We want to find the pressure at which Mg5ZnO6 (P31m) attains a minimum direct gap of 5.19 eV, to within 0.03 eV. This is done with a series of calculations using HSE06@PBE in GPAW. It should be kept in mind that the geometries come from a prior relaxation with PBEsol. The settings available for the runs are limited to 0, 5, 10, 15 and 20 GPa.

We begin at 0 GPa, where the calculation yields 4.68 eV. An extreme setting was used for the first run, and the value it produced is too low. This leaves settings on one side only, and the natural next step is 10 GPa. That run gives 5.04 eV. A straight line through the last two runs reaches the target at about 14.2 GPa. The nearest available setting is 15 GPa, and there the result is 5.21 eV. Since this is within the tolerance, no further runs are needed, and the search ends after three runs.